We determine the pressure at which the density of ZrO (P-62m) reaches 7.5 g/cm³ to within 0.1 g/cm³, using CHGNet 0.3.0 calculations performed with the chgnet package. Runs could be performed exclusively at 0, 5, 10 and 15 GPa, and no intermediate settings were considered.

A first calculation is made at 0 GPa, giving 6.6 g/cm³. The value obtained so far is too low. Since pressure raises the density, the next run used 5 GPa, which gave 7.0 g/cm³. A straight line through the last two runs reaches the target at approximately 11.2 GPa. The nearest available setting, 10 GPa, gives 7.2 g/cm³. A linear estimate based on the last two runs places the target near 17.5 GPa. The closest available setting is 15 GPa, which yields 7.5 g/cm³. With this result inside the tolerance, the search is complete after four runs in total.

For reference, the complete sequence of runs is given in the following table.

| pressure (GPa) | density (g/cm³) |
|---|---|
| 0 | 6.6 |
| 5 | 7.0 |
| 10 | 7.2 |
| 15 | 7.5 |